We want to know the biaxial strain in the (001) plane at which TiMoN2 (Imm2) has a density of 7.63 g/cm³, to within 0.01 g/cm³. The runs below were done with PBEsol in Quantum ESPRESSO. Calculations are available only at the following settings: -2.4, -1.6, -0.8 and 0 %.

We start at 0 %, which gives 7.45 g/cm³. The value so far is too low. Since stretching a crystal usually lowers its density, the next run moves to -0.8 %, which gives 7.54 g/cm³.

From a linear estimate based on the last two runs, the target should lie at about -1.60 %. Running at -1.6 %, the closest available setting, gives 7.63 g/cm³. With this result the target of 7.63 g/cm³ is met, and the search ends.